I ask which of 11 films with (11-20) faces that contain bromine has an ionisation energy of 7.2 eV, within 0.1 eV, and calculate the ionisation energy one candidate at a time with PBEsol in Quantum ESPRESSO. From earlier calculations, I have the following values of band gap for the candidates.

| candidate | crystal structure | film | band gap (eV) |
|---|---|---|---|
| K5Br2Cl3(11-20) | R-3m | 4.5 Å | 4.4 |
| Li2BrF(11-20) | – | 8 Å, F at the surface | 4.9 |
| Ag2IBr(11-20) | R3m | 8.9 Å | 1.7 |
| Cs3BrCl2(11-20) | P-3m1 | 9.9 Å | 4.0 |
| LiBr(11-20) | – | 8 Å, Br at the surface | 5.0 |
| Ca2BrN(11-20) | R-3m | 5.5 Å | 0.6 |
| CuAgBr2(11-20) | R3m | 6.1 Å | 1.4 |
| Li2BrCl(11-20) | – | 8 Å, Cl at the surface | 5.3 |
| Ca2BrCl3(11-20) | P-6m2 | 11.8 Å | 4.2 |
| CsKBr2(11-20) | P-3m1 | 9.4 Å | 4.1 |
| KSn2AsBr2(11-20) | P-6m2 | 6.3 Å | 0.2 |

Since earlier results for films with (11-20) faces that contain bromine mostly pair a larger band gap with a higher ionisation energy, I use the band gap to pick which candidate to try.

The first candidate is K5Br2Cl3(11-20), for which I obtain 5.9 eV. With the result below the target, I move to Li2BrCl(11-20), whose band gap of 5.3 eV is larger. The calculation gives 7.2 eV. The value agrees with 7.2 eV within the tolerance, so this crystal is the answer to the search.